Which biaxial strain in the (100) plane brings the density of Mg3Cd2O5 (I4/mmm) to 5.70 g/cm³, within 0.01 g/cm³? PBEsol calculations in VASP 6.6.1 are made at several settings to find out. Runs are available only at -1.2, 0, +1.2 and +2.4 %.

Starting at +1.2 % gives a value of 5.53 g/cm³. It is known that stretching a crystal usually lowers its density. The value so far being too low, 0 % was chosen next and gave 5.62 g/cm³.

A straight line through the last two runs reaches the target at about −1.1 %. The nearest available setting, −1.2 %, gives 5.70 g/cm³. The target of 5.70 g/cm³ is met within the tolerance, and the search is complete.